Which of 8 crystals of space group R-3 has a minimum optical phonon frequency of 63.81 cm⁻¹, within 2.00 cm⁻¹? The minimum optical phonon frequency is determined for one candidate at a time with CP2K 2026.2 using LDA. Each candidate's mean atomic mass, known from the outset, is collected in the table that follows.

\begin{tabular}{lr}
\hline
candidate & mean atomic mass (u) \\
\hline
Y2ScAlO6 & 34.6 \\
Y2SnPbO6 & 60.0 \\
Ge & 72.6 \\
SnPbBi2O6 & 84.0 \\
Si & 28.1 \\
CaPbO3 & 59.1 \\
La2SnPbO6 & 70.0 \\
Sc2SnPbO6 & 51.2 \\
\hline
\end{tabular}

Earlier results for crystals of space group R-3 show that those with a higher mean atomic mass mostly have a lower minimum optical phonon frequency, and this trend guided the choice of candidates. The search starts with Si, for which the calculation gives 131.02 cm⁻¹. Because the last value is too high, Ge is chosen next for its higher mean atomic mass of 72.6 u, yielding 64.06 cm⁻¹. This crystal is therefore the one that was sought, and the search ended there.